You want to know which of 14 crystals that contain platinum comes to a density of 13.664 g/cm³, give or take 0.400 g/cm³. I work through them one at a time with PBE in VASP.

The mean atomic mass is known for all candidates, as listed below.

```
candidate          mean atomic mass (u)
NiPtGe (Amm2)                       109
MnFeCoPt (P4mm)                      91
Fe6Co2Ni3Pt (Pm)                     69
Al4CoNiPt2 (Pm)                      77
Au2PtSnO4 (P-3m1)                    96
Zn3Pt4Si3 (P2/m)                    106
CoPtB2 (P2_1/m)                      69
Cs4PdPtF12 (R-3m)                    59
Al12Cu3Pt (Im-3m)                    44
AgPt2IrMo4 (Pmm2)                   134
Al3CoNiPt (P4mm)                     66
Co2PdPtSi4 (Pm)                      66
Pt3Si2 (Cmcm)                       128
PtIr (C2/m)                         194
```

I let earlier results for crystals that contain platinum guide the choice. In those, the density is mostly higher where the mean atomic mass is higher. The first candidate is NiPtGe, with a density of 12.778 g/cm³. That is too low, so I take a crystal with a higher mean atomic mass next: Pt3Si2, whose mean atomic mass is 128 u. It gives 13.916 g/cm³. That is within the tolerance, so this is the crystal the search was for.